### Which pressure brings KLiTe2 (P6_3/mmc) to the target lattice parameter a?

We want the pressure that brings the lattice parameter a of KLiTe2 (P6_3/mmc) to 4.554 Å, allowing 0.020 Å either way. Calculations with r2SCAN in GPAW settle this. Calculations are only available at the following settings: 0, 1.5, 3 and 6 GPa.

To begin with, we calculate at 0 GPa and get 4.940 Å.

So far the result is too high. We know that pressure usually shortens the lattice parameters, and that points the search toward 3 GPa. The run with 3 GPa gave 4.713 Å.

Following a straight line through the last two runs, the target falls at about 5.1 GPa. So the next run is at 6 GPa, the nearest available setting, giving 4.548 Å.

That falls within the tolerance, which finishes the search after three runs.